### Search among crystals of space group R-3c for a set volume per atom

The aim is to find which of 11 crystals of space group R-3c has a volume per atom of 15.85 Å³, to within 1.00 Å³. The volume per atom is calculated for one candidate at a time with PBE in the unnamed code. The table below gives the known mean atomic mass of every candidate.

| candidate | mean atomic mass (u) |
|---|---|
| NaSnS3 | 47.6 |
| Si3O | 25.1 |
| Na3I2 | 64.6 |
| AlTlCl3 | 67.5 |
| Sc3H2 | 27.4 |
| Al4Co | 33.4 |
| Mg2O3 | 19.3 |
| K3Te2 | 74.5 |
| Zr2C3 | 43.7 |
| ZrH6 | 13.9 |
| BeCdS3 | 43.5 |

Candidates are picked using a trend seen in earlier results for crystals of space group R-3c, where a higher mean atomic mass mostly goes with a larger volume per atom.

The first calculation, for Na3I2, gives a volume per atom of 43.44 Å³.

Since this lies above the target, the next candidate is Mg2O3, with a lower mean atomic mass of 19.3 u. It gives 11.21 Å³.

Drawing a straight line through the two latest results gives a mean atomic mass of about 25.8 u. Si3O, with 25.1 u, is the nearest of those remaining and gives 12.89 Å³.

On a linear estimate, the target corresponds to a mean atomic mass near 35.3 u. Among the remaining crystals Al4Co is closest, at 33.4 u, and its result is 15.49 Å³.

This crystal is therefore the one that was looked for, and no further candidates need checking.